Using CP2K with LDA, runs for Pb4TeSe2S (Pmmm) at different values of share of Pb replaced by Sn are made until the lattice parameter c comes within 0.0090 Å of 8.4962 Å. Only 0, 25, 50, 75 and 100 % are available as settings for the runs.

At 50 %, the first calculation returns 8.4592 Å. Below target so far. To find out which way to go, the next run is at 25 % and gives 8.4937 Å. That is within tolerance, so the search stops here.